Finding the pressure at which TiTaMo6 (P4/mmm) reaches a target mean nearest-neighbour distance

Goal: find the pressure that gives TiTaMo6 (P4/mmm) a mean nearest-neighbour distance of 2.731 Å, to within 0.002 Å. Method: PET-MAD-S 1.6 in UPET. The available settings are 0, 1.5, 3 and 6 GPa. No other values can be run.

The search begins at 0 GPa, where the value is 2.746 Å. The value so far is too high. Since pressure usually brings the atoms closer together, the next setting is 1.5 GPa. It gives 2.738 Å. A straight line through the last two runs reaches the target at about 2.8 GPa. The nearest available setting is 3 GPa. It gives 2.730 Å. That is close enough to 2.731 Å. We stop here.